**Volume per atom of PbS (rock salt) as a function of pressure**

The question here is at which pressure the volume per atom of PbS (rock salt) reaches 25.315 Å³, within 0.100 Å³. We answer it with calculations using r2SCAN in GPAW. Results can be looked up for the settings 0, 1.5, 3 and 6 GPa, but not for any intermediate setting.

The search begins with a run at 6 GPa. The result is 24.368 Å³. At this point the result is too low. It is known that pressure lowers the volume per atom. The search therefore continues with 3 GPa, and the value becomes 25.347 Å³. This is within the tolerance, so the search stops here.